At which biaxial strain in the (0001) plane does the in-plane stress of CaMg2Sb2 (P-3m1) come to -1.719 GPa, within 0.200 GPa? I answered this with LDA calculations in SIESTA 5.4.2. The available settings are -1.5, -0.75, +0.75 and +1.5 %. No runs are possible between or beyond these values.

I began with a run at -0.75 % and got -0.811 GPa.

The value so far is too high. Since more stretching needs more tensile stress, I moved to -1.5 %, which gave -1.667 GPa.

Since this lies within the tolerance, no further runs were needed. The search took two runs in total.